At which pressure does the maximum zone-centre phonon frequency without LO shift of CsPbI3 (cubic perovskite) equal 62.52 cm⁻¹, within 3.00 cm⁻¹? The question is answered by PBE calculations in Quantum ESPRESSO 7.5. Runs are restricted to the settings 0, 1, 2, 3 and 4 GPa.

The first run, at 2 GPa, gives 102.05 cm⁻¹.

Since the value is too high and its dependence on the setting is not yet known, a further run is made at 0 GPa. It gives 62.43 cm⁻¹. This satisfies the tolerance. In total the search comprised two runs.